The question for this part of the work was which of 9 crystals of space group I-42d that contain tin reaches a band gap of 0.444 eV, within 0.040 eV. We answered it with PBEsol calculations in SIESTA, one candidate after another. For each candidate we already had the mean atomic mass, as shown in the following table.

```
candidate	mean atomic mass (u)
Sn3Pb	141
Zn2SnO4	45
SnS2	61
SnPb3	185
Lu2SnTe	149
CdSnAs2	95
MgSnN2	43
MgSnAs2	73
SiGe2Sn	73
```

Within crystals of space group I-42d that contain tin, earlier results show the mean atomic mass and the band gap moving in opposite directions for the most part, with a higher mean atomic mass mostly meaning a smaller band gap, and this informed the order of the search.

Our starting point was Zn2SnO4, for which the calculation gave 0.996 eV.

This is too high, so we turned next to a crystal with a higher mean atomic mass, namely CdSnAs2, whose mean atomic mass is 95 u. It gave 0.000 eV.

Since the value lay below the target, the next candidate was SnS2, which has a lower mean atomic mass of 61 u, and its calculation returned 1.550 eV.

That was higher than wanted, so the search continued with MgSnAs2, which has a higher mean atomic mass at 73 u. Its result was 0.455 eV.

That matches the target of 0.444 eV, and the search was complete.